The maximum zone-centre phonon frequency without LO shift of crystals that contain niobium and the choice of a candidate

Among 11 crystals that contain niobium, one with a maximum zone-centre phonon frequency without LO shift of 578.4 cm⁻¹ to within 20.0 cm⁻¹ is sought. Each candidate in turn is calculated with PET-MAD-S 1.6 in UPET.

Earlier calculations give the volume per atom of each candidate, as listed below.

| candidate | structure | volume per atom (Å³) |
|---|---|---|
| NbAlPtRu | P4mm | 15.03 |
| Ta2NbRu4W | P4mm | 15.56 |
| Ti2NbVN4 | Cmmm | 9.59 |
| TiTa2NbC4 | R3m | 10.92 |
| NbSbSe4 | Cmmm | 26.83 |
| HfNbVN3 | Imm2 | 10.50 |
| NbPtMo2 | P4/mmm | 16.04 |
| NbCuPtRu | P4mm | 14.75 |
| NbBiSe4 | Cmmm | 28.16 |
| TaNb6P7 | P-6m2 | 15.93 |
| ZrNb3N4 | I4/mmm | 11.14 |

For crystals that contain niobium, previous results indicate that the maximum zone-centre phonon frequency without LO shift is mostly lower where the volume per atom is larger. The search uses this to select candidates. Ta2NbRu4W is taken first, with a result of 207.7 cm⁻¹. Too low a result calls for a smaller volume per atom. The choice falls on HfNbVN3, whose volume per atom is 10.50 Å³, and it gives 590.4 cm⁻¹. The result agrees with 578.4 cm⁻¹ within the tolerance, which identifies this crystal as the one sought.